### A target density among crystals of space group Pnma that contain chlorine

Aim: among 8 crystals of space group Pnma that contain chlorine, find one with a density of 4.35 g/cm³, within 0.09 g/cm³. Candidates are calculated one by one with rev-vdW-DF2 in VASP.

Each candidate's mean atomic mass is known beforehand and listed below.

\begin{tabular}{lr}
\hline
candidate & mean atomic mass (u) \\
\hline
GeICl & 78.3 \\
PbHClO & 64.9 \\
PbICl & 123.2 \\
BiSeCl & 107.8 \\
BiSCl & 92.2 \\
SnICl & 93.7 \\
SbSCl & 63.1 \\
SnCl2 & 63.2 \\
\hline
\end{tabular}

The choice is guided by earlier results for crystals of space group Pnma that contain chlorine: a higher mean atomic mass has mostly come with a higher density.

The first candidate, SnICl, gives 5.00 g/cm³. To come down, the next choice is GeICl, whose mean atomic mass of 78.3 u is lower. It gives 4.34 g/cm³. This crystal is the one the search was looking for.